In this exercise, the band gap of 11 crystals of two elements is calculated one candidate at a time, using B3LYP in PySCF, until one comes within 0.070 eV of 1.832 eV. Each crystal structure was first relaxed with PBE+D3(BJ), and the calculations were then performed on the relaxed structures. We already know the mean atomic mass of all the candidates. The values are listed below.

```
candidate          mean atomic mass (u)
GeS2 (I-42d)                      45.58
SiS2 (P4_2/nmc)                   30.74
SnSe2 (CdI2 type)                 92.22
InSe (P6_3/mmc)                   96.90
PbS2 (P4_2/nmc)                   90.44
SnS2 (CdI2 type)                  60.94
MoSe2 (P6_3/mmc)                  84.63
HfS2 (CdI2 type)                  80.87
WSe2 (P6_3/mmc)                  113.93
HfSe2 (CdI2 type)                112.14
InS (C2/m)                        73.44
```

For crystals of two elements, previous calculations suggest that as the mean atomic mass rises, the band gap tends to fall. We choose the next candidate on that basis.

We start with GeS2. Its band gap is calculated to be 3.752 eV. The value lies above the target, and the next choice is therefore InSe, with a higher mean atomic mass of 96.90 u. Its result is 1.437 eV. From a straight line through the two most recent results, we need a mean atomic mass of about 88.14 u. PbS2, with 90.44 u, is the closest of the remaining candidates and gives 0.000 eV. The result for PbS2 moved away from the target, against the rule of thumb, so the mean atomic mass is not all that matters. The search continues. To bring the value up, we pick a crystal with a lower mean atomic mass: SnS2, at 60.94 u. This gives 2.432 eV. A straight line through the last two results puts the target at a mean atomic mass of about 68.22 u. Of the remaining candidates, InS comes nearest (73.44 u), and it gives 1.812 eV. As this falls within the tolerance, the search ends with this crystal, after five runs in total.